### Finding the biaxial strain in the (001) plane that gives TaWMo6 (Pm) a chosen volume per atom

Below, the biaxial strain in the (001) plane is varied for TaWMo6 (Pm) until its volume per atom lies within 0.020 Å³ of 15.822 Å³. The calculations were done in VASP with PBEsol. Keep in mind that runs exist for -1, -0.5, 0, +0.5 and +1 % only.

We start at 0 %, which gives 15.655 Å³.

At this point the result is too low. It is known that stretching a crystal usually gives it more volume. The search therefore continues with +0.5 %, and the value becomes 15.738 Å³.

Drawing a straight line through the last two results, we expect the target at about +1.01 %. The run at +1 %, the nearest setting we can use, gives 15.824 Å³.

Since this is within the tolerance, the search is complete.